# Which of the crystals that contain indium has the wanted band gap

Among 11 crystals that contain indium, we look for one with a band gap within 0.2 eV of 2.0 eV. Calculations with mBJ in VASP 6.6.1 are run for one candidate at a time. These calculations use structures that had already been relaxed with r2SCAN. Below, each candidate is listed with its mean atomic mass, which is known beforehand.

| candidate | mean atomic mass (u) |
|---|---|
| GaIn3S4 (I-42m) | 68 |
| Al8In2Sb5P5 (Cm) | 60 |
| ScGaIn2N4 (Cm) | 50 |
| In3AsP2 (Imm2) | 80 |
| VInO4 (P2/c) | 38 |
| InBO3 (R-3c) | 35 |
| La2LuInO6 (R3) | 66 |
| ScIn3O6 (Cm) | 49 |
| In2CuAsTe2 (I-4m2) | 104 |
| Sc2AlInN4 (Cmmm) | 36 |
| In4SbP3 (P-43m) | 84 |

The choice is guided by earlier results for crystals that contain indium, in which a higher mean atomic mass mostly comes with a smaller band gap.

For the first candidate, GaIn3S4, the calculation gives 0.7 eV.

To bring the value up, we pick a crystal whose mean atomic mass is lower: ScGaIn2N4, at 50 u. The result is 2.1 eV.

The search is therefore complete after two runs, and this crystal is the answer.